For LiNbO3 (R3c), the task is to tune the pressure until the density is 4.73 g/cm³, within 0.03 g/cm³. Each setting is calculated with PET-OMAD-S in UPET. We can run the calculation at 0, 4, 8 and 16 GPa, but not at settings between these values.

The search begins at 0 GPa, with a result of 4.67 g/cm³. Our current value was too low. Physics helps here: pressure raises the density. That fixes the side of the next setting, 4 GPa, and the run there gave 4.83 g/cm³. No available setting meets the tolerance. The neighbours 0 GPa and 4 GPa bracket the target of 4.73 g/cm³, yet both miss it. Of the two, 0 GPa comes closest with 4.67 g/cm³, and interpolating linearly between them puts the target near 1.5 GPa.